We next determine the thickness of a film with (110) faces that gives TaNi2 (I4/mmm) a density of states near the Fermi level of 0.678 states/eV per atom, within 0.005 states/eV per atom, through a series of PBE calculations in VASP 6.6.1. Runs are available at 4.5, 6.7, 9 and 11.2 Å and at no other settings.

The first run, at 9 Å, gives 0.627 states/eV per atom. The result is below the target, but from one run the direction to take is unclear. A run at 6.7 Å gives 0.675 states/eV per atom. This meets the target of 0.678 states/eV per atom within the tolerance, which concludes the search.